The aim was a mean nearest-neighbour distance of 2.497 Å for VSe2 (single layer), with a tolerance of 0.001 Å, reached by varying the biaxial strain in its plane. All runs were done in VASP at the PBE level. Runs were available for -1, 0, +1 and +2 %, and only for these.

A first run was made at 0 %. It gave 2.506 Å.

It is known that stretching a crystal usually moves its atoms apart. With the value too high, -1 % was chosen next and gave 2.497 Å. Since this met the target within the tolerance, the search was complete after two runs.